This part of the data set records a search for the biaxial strain in the (001) plane that brings the mean nearest-neighbour distance of Ti8Si5Ge3 (Pm) to 2.6272 Å, to within 0.0020 Å, using calculations with PBEsol in VASP 6.6.1. Calculations in this data set can be run only at -1, 0, +1 and +2 %, and no intermediate settings are available.

Starting at 0 %, the value obtained is 2.6000 Å. The value so far was too low, and since stretching a crystal usually moves its atoms apart, the search moved to +2 %, which gave 2.6276 Å. This meets the target of 2.6272 Å within the tolerance, and the search stopped after two runs in total. The interpolated setting for exactly 2.6272 Å lies at about +1.97 %.